### Finding a crystal with a wanted formation energy among crystals of three elements

We searched 12 crystals of three elements for a formation energy of -1.88 eV/atom within 0.10 eV/atom, calculating one candidate at a time with HSE06 in VASP.

Candidates and their mean atomic mass, known beforehand:

```
candidate              mean atomic mass (u)
NiMoO4 (Cmcm)                          36.4
HfZnN2 (I4_1/amd)                      68.0
Si6Ge5C (P31m)                         45.3
TiSiO4 (P6_3mc)                        23.3
NaBeBi (P6_3/mmc)                      80.3
ZnPb3Te4 (P-43m)                      149.7
NbRuBi (half-Heusler)                 134.3
CsSnI3 (Cmcm)                         126.5
Zr3SnO8 (Immm)                         43.4
MgGeO3 (Cmcm)                          29.0
RbReO4 (I4_1/a)                        55.9
MgCdTe2 (R3m)                          98.0
```

Among crystals of three elements, a higher mean atomic mass has mostly gone with a higher formation energy in earlier results. The choice follows this.

1. Starting with MgCdTe2, the formation energy comes out as -0.81 eV/atom.
2. Since the value is too high, we pick Si6Ge5C with its lower mean atomic mass (45.3 u) and obtain 0.10 eV/atom.
3. With Si6Ge5C, the value went the wrong way, which shows that the mean atomic mass is not the only factor. We go on. Since the value is too high, we pick TiSiO4 with its lower mean atomic mass (23.3 u) and obtain -3.09 eV/atom.
4. A linear estimate from the last two results points to a mean atomic mass near 31.6 u, so we take MgGeO3 (29.0 u), the nearest remaining, and get -2.11 eV/atom.
5. Below the target, hence NiMoO4 next, whose mean atomic mass of 36.4 u is higher. Result: -1.86 eV/atom.

The target, -1.88 eV/atom, is met within tolerance, so the search ends with this crystal after five runs.